**Locating a prescribed maximum zone-centre phonon frequency without LO shift within crystals of space group R3m**

Target: a maximum zone-centre phonon frequency without LO shift of 197 cm⁻¹, within 10 cm⁻¹. Candidates: 8 crystals of space group R3m. Method: MACE-MPA-0 in MACE 0.3.16, one candidate per run. From earlier calculations, the volume per atom is known for each candidate. The values are:

```
candidate   volume per atom (Å³)
SiGe                        21.7
Zn6CuO7                     12.4
Mg2Zn2CdS5                  22.6
TaCoSi2Ge2                  15.5
Zn3Hg2Se4S                  25.7
MgPbSeC                     23.8
HfTi2Ta2N5                  10.5
Ge2Sn5Pb3                   35.2
```

Among crystals of space group R3m, a larger volume per atom has mostly gone with a lower maximum zone-centre phonon frequency without LO shift in earlier results. The search uses this as a guide. Run 1: Zn6CuO7, with a maximum zone-centre phonon frequency without LO shift of 520 cm⁻¹. The result exceeds the target. Next comes Zn3Hg2Se4S, whose volume per atom is larger at 25.7 Å³. Result: 285 cm⁻¹. Since the value is above the target, the search moves to a larger volume per atom. Ge2Sn5Pb3, at 35.2 Å³, yields 180 cm⁻¹. The search ended without a match. From the results so far and the search rule, the wanted crystal should have a volume per atom between 25.7 Å³ and 35.2 Å³. No untried candidate lies in that range. Closest result: Ge2Sn5Pb3, with 180 cm⁻¹.